## Finding the pressure that gives W2MoS6O3 (Cmmm) a chosen lattice parameter a

The aim is to find the pressure at which the lattice parameter a of W2MoS6O3 (Cmmm) reaches 9.005 Å, within 0.005 Å. Calculations with PBEsol in VASP answer this. Runs could be carried out at 0, 1, 2 and 3 GPa and at no other setting.

The search begins at 0 GPa, which gives 9.111 Å. It is known that pressure usually shortens the lattice parameters. With the current value too high, this fixes the side on which the next setting lies. The run at 1 GPa gave 9.073 Å. Drawing a straight line through the last two points places the target near 2.8 GPa. At 3 GPa, the nearest setting, the result is 9.002 Å. With 9.002 Å at 3 GPa, the target is reached. This took three runs.